**A search through crystals of space group P-3m1 for a given density**

This search aims to find which of 9 crystals of space group P-3m1 reaches a density of 6.74 g/cm³, to within 0.30 g/cm³. The calculations use PET-OMat-S in UPET, one crystal after another.

The table below lists the mean atomic mass of each candidate, which is already known.

\begin{tabular}{lr}
\hline
candidate & mean atomic mass (u) \\
\hline
Zn2Al3 & 42 \\
BaCaSi4 & 48 \\
TiCrSe2 & 64 \\
NaLiTa2O4 & 57 \\
Ti4Sn2CN & 57 \\
Ta2NbC3 & 82 \\
Fe2Co3Pt & 81 \\
Li2CuCl3 & 31 \\
SrMg2Bi2 & 111 \\
\hline
\end{tabular}

Earlier results for crystals of space group P-3m1 offer a useful guide: among them, a higher mean atomic mass mostly goes with a higher density. That pattern shapes the choice of which candidate to try.

The first candidate is Fe2Co3Pt, and its density comes out at 11.02 g/cm³.

Since the value is above the target, the search moves to a crystal with a lower mean atomic mass, namely BaCaSi4 (48 u), which gives 3.41 g/cm³.

Drawing a straight line through the two latest results suggests a mean atomic mass of roughly 62 u. The nearest remaining candidate is TiCrSe2, at 64 u, which yields 5.96 g/cm³.

After three runs, the search ends without a match. Judging by the results gathered so far and the rule that steered the search, the crystal we are looking for should have its mean atomic mass somewhere between 64 u and 81 u, yet none of the candidates still untried falls in that window. The nearest result came from TiCrSe2, at 5.96 g/cm³.